At what share of P replaced by As does AlB2SbP2 (P3m1) reach a transverse speed of sound of 3.50 km/s, within 0.03 km/s? To find out, I run calculations with PET-OMAD-S in UPET. Runs are possible only at the following settings: 0, 25, 50, 75 and 100 %.

I start at 0 %, which gives 3.97 km/s. The value from the first run, taken at an end of the range, was too high. The settings left to try all lie on the same side of it. Of these, 50 % is next, with a result of 3.59 km/s. Closer, but not there yet. I continue to 75 % and get 3.49 km/s. This lies within the tolerance of the target, so the search ends here. Between the runs, an interpolation puts the exact value of 3.50 km/s at about 72.5 %.